Among 13 crystals of space group P-42m that contain selenium, which has a lattice parameter a of 5.7386 Å, within 0.0300 Å? To find out, we calculated the lattice parameter a of one candidate at a time with PBEsol in Quantum ESPRESSO. For all candidates, the mean atomic mass is already known. The values are given in the following table.

| candidate | mean atomic mass (u) |
|---|---|
| NaLiTiCu2Se4 | 57.86 |
| ZrHf3Se8 | 104.87 |
| Hg4Te2SeS | 146.07 |
| Ga5CuSe8 | 74.57 |
| In5CuSe8 | 90.67 |
| Zn4Te2SeS | 78.47 |
| Zn4TeSe2S | 72.39 |
| Mg4Te2SeS | 57.93 |
| TaCu2AgSe4 | 91.47 |
| Tl5CuSe8 | 122.66 |
| TaCuAg2Se4 | 97.02 |
| LiTaCu2Se4 | 78.86 |
| In2CdSe4 | 93.99 |

Among crystals of space group P-42m that contain selenium, a higher mean atomic mass mostly goes with a larger lattice parameter a, according to earlier results. This guides which candidate to try next.

The first candidate is Ga5CuSe8, whose lattice parameter a comes out as 5.4226 Å. This is too low, so the next candidate should have a higher mean atomic mass. We chose TaCuAg2Se4, with a mean atomic mass of 97.02 u, which gives 6.0460 Å. A linear estimate from the last two results places the target near a mean atomic mass of 85.95 u. The closest remaining candidate is In5CuSe8, at 90.67 u, which gives 5.7592 Å. With this result, the crystal is identified after three runs.